Task: among 12 crystals of two elements, find one with a minimum direct gap of 3.38 eV ± 0.20 eV. Candidates are calculated one by one with PBEsol+D3(BJ) in GPAW. Relaxation of the structures had been done with r2SCAN in advance.

Candidates and their mean atomic masses, known in advance:

| candidate | mean atomic mass (u) |
|---|---|
| CaI2 (Pnnm) | 98.0 |
| SnSe2 (C222_1) | 92.2 |
| CdS (P6_3mc) | 72.2 |
| TeO3 (R-3c) | 43.9 |
| Si3N4 (Fd-3m) | 20.0 |
| Al2O3 (R-3c) | 20.4 |
| Al2O3 (C2/m) | 20.4 |
| SiGe7 (Amm2) | 67.1 |
| NaN3 (R-3m) | 16.3 |
| CuBr (zinc blende) | 71.7 |
| ZnS (P6_3mc) | 48.7 |
| GeO2 (Pbcn) | 34.9 |

The selection was guided by earlier results for crystals of two elements, according to which those with a higher mean atomic mass mostly have a smaller minimum direct gap. First run, NaN3: minimum direct gap 4.42 eV. Above target, hence a candidate with a higher mean atomic mass: GeO2 (mean atomic mass 34.9 u) gives 2.03 eV. The value falls short of the target. A lower mean atomic mass is chosen, that of Si3N4 (20.0 u), giving 3.32 eV. This crystal is the one sought, and the search ends here.